Selecting a crystal with a prescribed minimum direct gap from crystals of space group P1

Among 12 crystals of space group P1, the aim is to find one whose minimum direct gap equals 3.59 eV to within 0.10 eV. Candidates are calculated one after another with r2SCAN in VASP 6.6.1. For each candidate, the volume per atom is known from earlier calculations and is given below.

```
candidate    volume per atom (Å³)
Al2CuAgTe4                 29.171
ZrZnCu2Se3S                22.238
Ta3NbO10                   12.037
V2SbAsO8                   12.010
CdHg5S6                    24.589
SiGeO4                     17.967
Re2MoSe4                   21.638
ZnCu2SnSeS3                20.594
ZnCu2SiSe3S                20.283
Zn4Si3GeN8                 10.554
Al2Ga4As3P3                21.506
Mg2AsP7                    20.093
```

Among crystals of space group P1, a larger volume per atom mostly goes with a smaller value of minimum direct gap, according to earlier results. The search makes use of this.

The first candidate is Re2MoSe4, with a minimum direct gap of 1.39 eV. Because the result is too low, Ta3NbO10 is calculated next. Its volume per atom of 12.037 Å³ is smaller, and it yields 3.56 eV. This crystal matches the target 3.59 eV, so the search stops here after two runs.